Goal: the biaxial strain in the (0001) plane at which the volume per atom of Ag2Au5 (R-3m) reaches 18.245 Å³, within 0.030 Å³. Calculations with PBE in SIESTA answer this. Calculations can be run at -1.5, -0.75, 0, +0.75 and +1.5 % and at no other settings.

Run 1 at 0 % gives 18.126 Å³.
The value so far is too low. Since stretching a crystal usually gives it more volume, the next run used +0.75 %, which gave 18.265 Å³.
That lies within tolerance of the target of 18.245 Å³. The search ends after two runs.
By interpolation, the value would be exactly 18.245 Å³ at about +0.642 %.